**Target product of resistivity and mean free path: a search over crystals of space group P3m1 that contain iridium**

Among 8 crystals of space group P3m1 that contain iridium, which reaches a product of resistivity and mean free path of 7.094 ×10⁻¹⁶ Ω m² to within 0.200 ×10⁻¹⁶ Ω m²? Calculations with VASP at the PBE level, one crystal at a time, decide it. Below are the volumes per atom of the candidates, as found in earlier calculations.

```
candidate  volume per atom (Å³)
NiIrRu                     13.3
CuAgIrRu                   14.6
CoCuAgIr                   14.0
CuAgIrMo                   15.2
CuAgPtIr                   15.0
AlPtIr                     14.7
Co2AgIr                    13.7
NiIrRu2                    13.4
```

Earlier results for crystals of space group P3m1 that contain iridium show that those with a larger volume per atom mostly have a larger product of resistivity and mean free path, which guides the choice.

For Co2AgIr, the first candidate, the result is 8.626 ×10⁻¹⁶ Ω m². Since the value is too high, we pick NiIrRu with its smaller volume per atom (13.3 Å³) and obtain 4.855 ×10⁻¹⁶ Ω m². By a straight line through the last two results, the target lies at a volume per atom of about 13.5 Å³. The closest remaining crystal, NiIrRu2 (13.4 Å³), gives 6.092 ×10⁻¹⁶ Ω m². After three runs, the search stops without a find. Going by the results and the search rule, the volume per atom should be between 13.4 Å³ and 13.7 Å³, and none of the remaining candidates has a value in that range. The closest was NiIrRu2, with 6.092 ×10⁻¹⁶ Ω m².